This report tracks a search among 13 crystals that contain cadmium for a bulk modulus of 113 GPa within 5 GPa, using MACE-MPA-0+D3(BJ) in MACE, one candidate per run. For each candidate, the volume per atom from earlier calculations is listed below.

```
candidate,structure,volume per atom (Å³)
Mg3CdO4,Amm2,13.5
Zn2CdHgSeS3,Pm,23.2
Mg4ZnCdO6,Cm,12.6
MgCdGe2P4,I-4,21.9
CdHg4S5,I-4m2,25.9
Ga2CdO4,spinel,11.6
CdSn5O6,Cm,18.0
In2CdSnO6,P-3m1,13.5
CsCdP3O6,R3,17.6
Cd2Bi2BrClO4,Pm,19.6
Mg2Cd4Te5Se,Cm,33.4
MgZnCdO3,Cmc2_1,13.3
Mg2ZnCdCl8,P-1,22.4
```

Earlier results for crystals that contain cadmium show that those with a larger volume per atom mostly have a lower bulk modulus. This guides the choice.

1. The first calculation, for Mg2ZnCdCl8, gives 28 GPa.
2. The result is below the target, so the next candidate has a smaller volume per atom. Ga2CdO4, at 11.6 Å³, gives 158 GPa.
3. This is too high, so next is a crystal with a larger volume per atom: CdSn5O6, with 18.0 Å³. It gives 50 GPa.
4. This is too low, so next is a crystal with a smaller volume per atom: Mg4ZnCdO6, with 12.6 Å³. It gives 121 GPa.
5. A linear estimate from the last two results places the target near a volume per atom of 13.2 Å³. The closest remaining candidate is MgZnCdO3, at 13.3 Å³, which gives 112 GPa.

That matches the target of 113 GPa, so this crystal is the one sought. The search ends after five runs.